Question: at which pressure does the density of SiH9C3Cl (P2_1/m) reach 1.656 g/cm³, within 0.020 g/cm³? Answered by calculations with r2SCAN+D3(BJ)-ATM in the unnamed plane-wave code. Only the following settings are open for runs: 0, 2, 4 and 8 GPa.

The first calculation, at 0 GPa, yields 1.174 g/cm³. Value too low at this point. Because pressure raises the density, the correction points toward 2 GPa. Run at 2 GPa: 1.381 g/cm³. A straight line through the last two runs reaches the target at about 4.7 GPa. Nearest available setting 4 GPa: 1.495 g/cm³. From a linear estimate through the last two points, the target lies at about 6.8 GPa. The nearest setting available is 8 GPa, which gives 1.651 g/cm³. That meets the target 1.656 g/cm³ within tolerance. Search stopped after four runs.